For ZrTiPb2O6 (R3m), we search for the biaxial strain in the (0001) plane that gives a strain normal to the plane of 0.773 % within 0.070 %, using r2SCAN in the unnamed code. A run is possible at -1, -0.5, +0.5 and +1 %, and at no setting in between or beyond.

At -0.5 %, the first calculation yields 0.359 %. The current value is too low, and a crystal that is stretched in a plane usually gets thinner across it. The search therefore continues with -1 %, where it finds 0.727 %. With this result inside the tolerance, the search is complete.